Among 14 crystals of three elements, one is sought whose degree of spin polarisation near the Fermi level equals 102 % to within 4 %. Candidates are calculated in turn with revTPSS, using VASP. All structures used here were first relaxed with r2SCAN.

As a guide, the table below gives the mean atomic mass, which is known for every candidate:

| candidate | structure | mean atomic mass (u) |
|---|---|---|
| Fe3Pd3Pt2 | P-4m2 | 109.62 |
| MnPtGe | P4_2/mmc | 107.55 |
| MnCoPd6 | P4/mmm | 94.05 |
| MnHO2 | Cmcm | 21.99 |
| NbCrO4 | I-4m2 | 34.82 |
| Fe3Co2Pt | P-3m1 | 80.08 |
| MnPtAs | P4_2/mmc | 108.31 |
| Fe3Ni3Pt2 | P-4m2 | 91.72 |
| MnCoPt6 | P4/mmm | 160.54 |
| MnFe3Co2 | P-3m1 | 56.72 |
| Fe4Co5Ni | P4/mmm | 57.67 |
| Co2NiPt | Pmmm | 92.91 |
| Fe3Co3Pt2 | P-4m2 | 91.81 |
| LaTiO3 | P3m1 | 46.95 |

The choice follows a trend seen in earlier results for crystals of three elements, in which a higher mean atomic mass mostly goes with a lower degree of spin polarisation near the Fermi level.

The search begins with NbCrO4. Its degree of spin polarisation near the Fermi level is calculated to be 72 %.

The value lies below the target. The search therefore turns to MnHO2, whose mean atomic mass of 21.99 u is lower, and obtains 100 %.

This value agrees with the target of 102 % within the tolerance, so this crystal is the one sought.